The target is an in-plane stress of 3.1 GPa for Si2GeN4 (Pm), to within 0.6 GPa. The setting varied is biaxial strain in the (100) plane, and each run uses PBE in Quantum ESPRESSO. The data cover the settings -1.5, -0.75, +0.75 and +1.5 % and no others.

A first calculation at -0.75 % returns -3.1 GPa. So far the result is too low, and more stretching needs more tensile stress. The search therefore moves to +1.5 %, which gives 5.9 GPa. The last two runs, joined by a straight line, point to roughly +0.80 %. +0.75 % is the closest setting available and yields 3.0 GPa. With that, the result lies within the tolerance, and the search stops after three runs.

The table below gives every run in the sequence in which it was performed.

| strain (%) | in-plane stress (GPa) |
|---|---|
| -0.75 | -3.1 |
| 1.5 | 5.9 |
| 0.75 | 3.0 |